The search is for a crystal among 14 films with (11-20) faces that contain antimony whose ionisation energy is 5.06 eV within 0.02 eV. Calculations with LDA in GPAW are done for one candidate at a time. Geometries were taken from a previous relaxation with PBE.

For each candidate, band gap is already known from earlier calculations and is listed here:

| candidate | crystal structure | film | band gap (eV) |
|---|---|---|---|
| In6BiSb3As2(11-20) | – | 7 Å, As at the surface | 0.331 |
| AlGaSbP(11-20) | R3m | 4.1 Å | 1.641 |
| CdSnSb2(11-20) | R3m | 4.7 Å | 0.698 |
| In2SbP(11-20) | P3m1 | 8.9 Å | 0.888 |
| In6BiSb3P2(11-20) | – | 7 Å, P at the surface | 0.367 |
| Ga4SbAsP2(11-20) | – | 8 Å, As at the surface | 1.183 |
| In3SbP2(11-20) | P3m1 | 8.7 Å | 0.826 |
| GaInSb2(11-20) | P3m1 | 9.1 Å | 0.890 |
| AlGaSbAs(11-20) | P3m1 | 8.5 Å | 1.048 |
| Ga2SbAs(11-20) | R3m | 10.6 Å | 0.381 |
| In2B2SbP3(11-20) | – | 7 Å, Sb at the surface | 0.317 |
| Ga3SbAs2(11-20) | P3m1 | 10.4 Å | 0.597 |
| Ga2In2SbAsN2(11-20) | – | 7 Å, Sb at the surface | 0.205 |
| GaInSbP(11-20) | R3m | 4.3 Å | 1.521 |

Earlier results for films with (11-20) faces that contain antimony indicate that those with a larger band gap mostly have a higher ionisation energy, and the choice was guided by this.

1. A first calculation for Ga3SbAs2(11-20) yields 4.98 eV.
2. Too low a value is obtained, so the search moves to a larger band gap. CdSnSb2(11-20), at 0.698 eV, gives 5.00 eV.
3. A straight line through the last two results puts the target at a band gap of about 1.001 eV. Of the remaining candidates, AlGaSbAs(11-20) comes nearest (1.048 eV), and it gives 5.29 eV.
4. A linear estimate from the last two results places the target near a band gap of 0.770 eV. The closest remaining candidate is In3SbP2(11-20), at 0.826 eV, which gives 5.13 eV.

No crystal meeting the criterion was identified in four runs. The required band gap is estimated to lie between 0.698 eV and 0.826 eV, judging from the results obtained and the rule followed in the search. None of the candidates not yet computed has a value in that range. The best result was recorded for CdSnSb2(11-20): 5.00 eV.